# Search over strain along [0001] under uniaxial stress for a set mean nearest-neighbour distance in CdZnS2 (P3m1)

For CdZnS2 (P3m1), the question is which strain along [0001] under uniaxial stress gives a mean nearest-neighbour distance of 2.388 Å, to within 0.001 Å. It is answered with Stillinger-Weber calculations in LAMMPS 22 Jul 2025. No settings other than -1, 0, +1 and +2 % are available for calculation.

The first run, at 0 %, gives 2.392 Å. -1 % is chosen next because the value is too high and stretching a crystal usually moves its atoms apart. It gives 2.388 Å. The result is close enough to the target, and no further runs are needed.